## Crystals that contain osmium and the search for a wanted density

Using PBE in VASP 6.6.1, we calculate the density of 15 crystals that contain osmium one after the other until one reaches 13.1 g/cm³ within 0.4 g/cm³.

The table below gives the known mean atomic mass of each candidate.

| candidate | structure | mean atomic mass (u) |
|---|---|---|
| Li3Os | P6_3/mmc | 52.76 |
| OsH2 | Cmmm | 64.08 |
| Os2N | Pn-3m | 131.49 |
| OsH4 | Cmmm | 38.85 |
| HfOs3 | Cu3Au type | 187.29 |
| OsO3 | Im-3m | 59.56 |
| Cu2Os | I4/mmm | 105.77 |
| Na2Os | P6/mmm | 78.74 |
| OsTe | rock salt | 158.91 |
| ScTa3Os | Pm-3m | 155.61 |
| Y4Os | Im-3m | 109.17 |
| LiOs2 | P6_3/mmc | 129.13 |
| TiOs | NiAs type | 119.05 |
| OsH2 | P4mm | 64.08 |
| OsSe4 | P6/mmm | 101.22 |

Within crystals that contain osmium, a crystal with a higher mean atomic mass mostly also has a higher density, according to earlier results. The choice of the next candidate rests on this. The first candidate is Os2N, and its density comes out as 15.6 g/cm³. Too high a value calls for a lower mean atomic mass. With 101.22 u, OsSe4 fits, and its calculation yields 7.5 g/cm³. A straight line through the last two results puts the target at a mean atomic mass of about 122.15 u. Among the remaining candidates, TiOs comes nearest (119.05 u), and it gives 13.0 g/cm³. With this crystal the search reaches its goal. It takes three runs in all.